Calculations with PBE, performed in GPAW for one candidate at a time, are used to find which of 12 crystals that contain beryllium has a band gap of 2.714 eV to within 0.300 eV. The crystal structures used in these calculations had previously been relaxed with PBEsol.

Known values of the mean atomic mass are listed for each candidate in the table below.

| candidate | structure | mean atomic mass (u) |
|---|---|---|
| Zn4Be2TeSe3S2 | Cm | 59 |
| MgBe2P2 | P-3m1 | 21 |
| Na2BeSiO4 | Pc | 18 |
| KBe2BO3F2 | R32 | 17 |
| Ta6ZnBeGa2 | Amm2 | 130 |
| Li2BeSiO4 | Pc | 14 |
| BeGaCo2 | Heusler | 49 |
| Zn6Be2TeSeS6 | Pm | 51 |
| Zn3BeSeS3 | R3m | 48 |
| BeO | rock salt | 13 |
| LiBeSb | P6_3mc | 46 |
| LiBeCuIr | F-43m | 68 |

Earlier results for crystals that contain beryllium show that those with a higher mean atomic mass mostly have a smaller band gap. This guides the choice of candidates.

Starting with Na2BeSiO4, one obtains a band gap of 4.682 eV. This is too high, so a crystal with a higher mean atomic mass is taken next. The choice is LiBeSb, with a mean atomic mass of 46 u, and it gives 0.810 eV. A straight line through the last two results puts the target at a mean atomic mass of about 32 u. Of the remaining candidates, MgBe2P2 comes closest, at 21 u, and gives 1.042 eV. The screening stops here without a result. Taken together, the computed values and the selection rule indicate a mean atomic mass between 18 u and 21 u for the wanted crystal, and none of the candidates still untried lies in that range. The value closest to the target of 2.714 eV was 1.042 eV, obtained for MgBe2P2.